# Crystals that contain tin selected by their formation energy

Among 11 crystals that contain tin, we search for one whose formation energy equals -1.74 eV/atom to within 0.10 eV/atom. Each candidate is calculated in turn with MACE-MPA-0 in MACE.

Earlier calculations provide the volume per atom for all of the candidates, summarised in the table that follows.

```
candidate           volume per atom (Å³)
SnPb3Te3S (P4/mmm)                  33.1
HfSnO4 (Pnc2)                       12.4
InSnBrO3 (Pmmm)                     16.6
Si7Sn3 (R3m)                        24.7
ZrHfSn2O6 (R3m)                     15.2
BaCaSn2O6 (Pm)                      14.2
Ta4SnPbC4 (P3m1)                    16.7
GeSnO3 (Cm)                         14.7
Si3Ge9Sn4 (P3m1)                    25.6
SrCaSn2O6 (I-42m)                   13.3
CuPdSn2 (P-3m1)                     20.1
```

Earlier results for crystals that contain tin show that those with a larger volume per atom mostly have a higher formation energy. This trend guides the choice among the candidates.

We begin with GeSnO3, for which the calculation gives -1.52 eV/atom. As the value is too high, the next candidate should have a smaller volume per atom. For SrCaSn2O6, with 13.3 Å³, the calculation gives -2.36 eV/atom. Drawing a straight line through the two most recent results, the target corresponds to a volume per atom of roughly 14.3 Å³. Of the candidates left, BaCaSn2O6 (14.2 Å³) is nearest, and its result is -2.29 eV/atom. After three runs, the search closes without finding the crystal it was looking for. Judging from the results and the guiding rule, that crystal should have a volume per atom somewhere between 14.2 Å³ and 14.7 Å³, yet no remaining candidate lies in this interval. The nearest value obtained was -1.52 eV/atom, for GeSnO3.